Looking for the biaxial strain in the (001) plane that puts the density of BaCuTe2 (P4/nmm) at 6.05 g/cm³ to within 0.01 g/cm³, using r2SCAN calculations in the unnamed plane-wave code. The available settings are limited to -0.5, 0, +0.5 and +1 %, and the answer must be sought among these.

The first run, at 0 %, gives 6.09 g/cm³. The value so far is too high. Since stretching a crystal usually lowers its density, the next run uses +1 %, which gives 6.01 g/cm³. A straight line through the last two runs hits the target at about +0.50 %. The nearest available setting is +0.5 %, which gives 6.05 g/cm³. That is within the tolerance, so the search stops here after three runs.